This section determines the pressure for which NiCu4Ag2 (I4mm) has a volume per atom of 12.164 Å³, with a tolerance of 0.050 Å³. The calculations were done with VASP at the PBEsol level. Settings other than 0, 4, 8, 12 and 16 GPa cannot be run.

The first run, at 0 GPa, gives 12.725 Å³.

So far the value is too high. It is known that pressure lowers the volume per atom. The next setting is therefore 4 GPa, which gives 12.416 Å³.

A linear estimate from the last two points puts the target near 7.3 GPa. The run at 8 GPa, the closest available setting, gives 12.145 Å³.

The result is within the tolerance, so no further runs are needed. Total: three runs.